## Search over pressure for a target volume per atom of NaCoO2 (R-3m)

Calculations with PBE in SIESTA 5.4.2 were used to find at which pressure the volume per atom of NaCoO2 (R-3m) came to 8.88 Å³, within 0.05 Å³. Only 0, 5, 10, 15 and 20 GPa were available as settings for the runs.

The first run, at 10 GPa, gave 9.11 Å³.

The value so far was too high. Since pressure lowers the volume per atom, the next run used 15 GPa, which gave 8.87 Å³. This met the target within the tolerance. In all, two runs were made.